At what biaxial strain in the (001) plane does the mean nearest-neighbour distance of SnSiO4 (Cmmm) reach 1.8429 Å, within 0.0010 Å? We answer this with LDA calculations in SIESTA 5.4.2. The settings open to us are limited to 0, +0.8, +1.6 and +2.4 %.

The run at 0 % comes out at 1.8295 Å. The value so far is too low. Since stretching a crystal usually moves its atoms apart, the next run uses +1.6 %, which gives 1.8430 Å.

That falls within the tolerance, which ends the search after two runs. An interpolation puts exactly 1.8429 Å at about +1.588 %.